The question is which biaxial strain in the (001) plane gives Ti3NbO8 (C2/m) a volume per atom of 10.50 Å³, to within 0.02 Å³, and it is answered by PBEsol calculations in VASP. Here the available settings are -3, -2, -1 and 0 %, and results exist for no others.

At −2 %, the first run gives a value of 10.54 Å³. As the value we have is too high, we use the fact that stretching a crystal usually gives it more volume to decide where to go next. This points to −3 %, for which the calculation gives 10.45 Å³. The search therefore stops without success. The results for −3 % and −2 %, two neighbouring settings, enclose 10.50 Å³, but neither is within the tolerance. We report −2 % as the closest, with 10.54 Å³, and note that a straight line between the two results reaches the target at about −2.4 %.